We look for the pressure that gives GaCuSeS (Cc) a minimum direct gap of 0.725 eV, to within 0.020 eV. Each run is a PBEsol calculation in GPAW. Each run must use one of the listed settings. These are 0, 2, 4 and 8 GPa.

Run one is at 0 GPa. It yields 0.500 eV.

Because the first run sat at the end of the range and came out too low, only one side can be searched. 4 GPa is tried next. It yields 0.715 eV.

Close enough. The target of 0.725 eV is reached, and the search ends after two runs.